Finding the share of Cu replaced by Au at which CoCu3 (Cmcm) has the desired lattice parameter b

The aim is to find the share of Cu replaced by Au at which the lattice parameter b of CoCu3 (Cmcm) comes to 7.1339 Å, within 0.0060 Å. Calculations with SevenNet-0 in SevenNet 0.13.0 are used for this. The available settings are limited to 0, 4.17, 8.33 and 16.67 %, and no runs can be made at other values.

The first run, at 8.33 %, gives 7.1469 Å. As the value is above the target and one run cannot show the direction, the next run is at 4.17 %. The result is 7.1311 Å. This agrees with the target of 7.1339 Å within the tolerance. The search stops. An interpolation between the runs places the exact target of 7.1339 Å at about 4.91 %.